On the biaxial strain in the (001) plane required for a prescribed in-plane stress of Sn (diamond)

The aim is to identify the biaxial strain in the (001) plane for which Sn (diamond) exhibits an in-plane stress of -0.29 GPa within 0.06 GPa. The calculations employ GFN1-xTB as implemented in tblite 0.8.0. Calculations could be carried out only at -1, -0.5, +0.5 and +1 %.

At +1 %, the first result is 0.57 GPa. The value obtained so far is too high. Since more stretching needs more tensile stress, the next run used -0.5 %, which gave -0.29 GPa. The result agrees with the target of -0.29 GPa within the tolerance, which concludes the search.